Using MACE-MPA-0 calculations in MACE 0.3.16, one crystal at a time, we look among 10 crystals that contain strontium for a mean nearest-neighbour distance of 2.2946 Å, within 0.0300 Å.

For each candidate we already know the mean atomic mass, as shown in the following table.

\begin{tabular}{lrr}
\hline
candidate & structure & mean atomic mass (u) \\
\hline
Ba2SrZr3O9 & Cmmm & 52.0 \\
Sr3PbO & Pm-3m & 97.2 \\
SrGaSn & P6\_3/mmc & 92.0 \\
Sr4TaNbAl2O12 & I4/mmm & 43.5 \\
Sr2NbBiO6 & I4/m & 57.3 \\
SrRuSO2 & P4/mmm & 50.5 \\
SrZnOsO4 & I4mm & 58.2 \\
Sr3Sb4 & Fdd2 & 107.1 \\
SrMgCuAs2 & P3m1 & 65.1 \\
SrHgPI & Pmm2 & 111.5 \\
\hline
\end{tabular}

Earlier results for crystals that contain strontium show that those with a higher mean atomic mass mostly have a larger mean nearest-neighbour distance, and we use this to guide the choice among the candidates. We start with Sr3Sb4, for which the calculation gives 3.1314 Å. Since the result is too high, we choose SrRuSO2, whose mean atomic mass of 50.5 u is lower. The calculation gives 2.2749 Å. This is the crystal we were looking for, and it took two runs to find it.